# Locating the biaxial strain in the (0001) plane that gives CdHgTeS (P3m1) a chosen density

Target: a density of 6.566 g/cm³ for CdHgTeS (P3m1), within 0.006 g/cm³. The setting varied is biaxial strain in the (0001) plane, and each run uses vdW-DF-C09 in SIESTA 5.4.2. The choice of setting is confined to -1.5, -1, -0.5 and 0 %.

The search starts at -1 %, which gives 6.621 g/cm³. Because stretching a crystal usually lowers its density, a value that is too high points towards 0 %. That setting yields 6.553 g/cm³. The target lies between the results at -1 % and 0 %, so the next run is at -0.5 %, between them. It gives 6.584 g/cm³. The search ends without a match. The target of 6.566 g/cm³ falls between the results for neighbouring settings -0.5 % and 0 %, yet both miss the tolerance. 0 % comes closest, with 6.553 g/cm³, and linear interpolation puts the target near -0.21 %.